### ScGa2InN4 (P-42m): finding the strain along [100] under uniaxial stress that gives the wanted volume per atom

For ScGa2InN4 (P-42m), which strain along [100] under uniaxial stress gives a volume per atom of 12.999 Å³? A result within 0.006 Å³ counts. We find out with PBEsol in VASP 6.6.1. Pick from -2, -1, 0, +1 and +2 %. Those are the only settings we can run.

We start at 0 %. The result is 13.027 Å³. The last value was too high. Since stretching a crystal usually gives it more volume, the right move is toward -2 %. The result there is 12.968 Å³.

Using a straight line through the last two runs, we expect the target near -0.9 %. The closest setting is -1 %, and it gives 12.997 Å³. That is within the tolerance, so the search stops here.